**Crystals of three elements: a search by mean nearest-neighbour distance**

Among 10 crystals of three elements, we want one whose mean nearest-neighbour distance comes to 1.8261 Å, within 0.0400 Å. The calculations use PBEsol in VASP 6.6.1, one candidate at a time.

Before we start, the table shows the known mean atomic mass of every candidate.

| candidate | structure | mean atomic mass (u) |
|---|---|---|
| TiAlAu | P6_3/mmc | 90.6 |
| Al3GaTe4 | I-42m | 82.6 |
| ZnWO4 | F-43m | 52.2 |
| GaInN2 | R3m | 53.1 |
| Co3NiB2 | Fmm2 | 42.9 |
| TiTaSe4 | Cmmm | 90.8 |
| Zn7HgTe8 | Pm | 104.9 |
| Zr2SiPb | Pmn2_1 | 104.4 |
| ScInO3 | R-3c | 41.6 |
| LuPO4 | P6_422 | 45.0 |

Here is a helpful pattern from earlier results: among crystals of three elements, the mean atomic mass and the mean nearest-neighbour distance mostly rise together. So we let the mean atomic mass guide our choice. The first candidate is Zn7HgTe8, which gives 2.6353 Å. The value is above the target. We move to a lower mean atomic mass and pick ZnWO4, with 52.2 u, which gives 1.8032 Å. That is the crystal we wanted. The search ends here.